At which pressure does the density of TaNbSi2 (R-3m) come to 8.64 g/cm³, within 0.03 g/cm³? Calculations with r2SCAN in VASP answer this. Runs are possible at 0, 4, 8 and 12 GPa only.

At 0 GPa, the first calculation gives 8.10 g/cm³. The value so far is too low. Since pressure raises the density, the search moves to 4 GPa, which gives 8.30 g/cm³. The last two runs, joined by a straight line, point to about 10.8 GPa. The search takes 12 GPa, the nearest available, and obtains 8.65 g/cm³. With this result inside the tolerance, the search concludes after three runs.